Selecting among crystals of space group R32 that contain tin by elastic constant C11

This search covers 9 crystals of space group R32 that contain tin. The target elastic constant C11 is 95.44 GPa, with a tolerance of 6.00 GPa. One candidate at a time is calculated with MACE-MPA-0, using MACE.

We already have the formation energy of each candidate from earlier calculations. The values are as follows.

| candidate | formation energy (eV/atom) |
|---|---|
| Pd5Sn | −0.33 |
| CuSnO3 | −1.22 |
| CdSnO3 | −1.55 |
| SnSiO3 | −1.77 |
| Ta3Nb3Sn2 | −0.13 |
| Ni5Sn | −0.06 |
| Ag5Sn | −0.01 |
| In5Sn | 0.01 |
| ZnSnO3 | −1.66 |

For crystals of space group R32 that contain tin, earlier results link formation energy and elastic constant C11. When the formation energy is higher, the elastic constant C11 is mostly lower. This guides the search.

1. ZnSnO3 is the first candidate. It gives an elastic constant C11 of 246.58 GPa.
2. The value is too high. We therefore choose a crystal with a higher formation energy. That crystal is Ta3Nb3Sn2, with −0.13 eV/atom. It gives 236.14 GPa.
3. The result is too high. The search moves to a higher formation energy. The next candidate is In5Sn, at 0.01 eV/atom. It yields 33.79 GPa.
4. Drawing a straight line through the two latest results gives a formation energy of about −0.03 eV/atom. The nearest candidate left is Ag5Sn, with a formation energy of −0.01 eV/atom. Its result is 91.39 GPa.

The value meets the target of 95.44 GPa. The search ends with this crystal.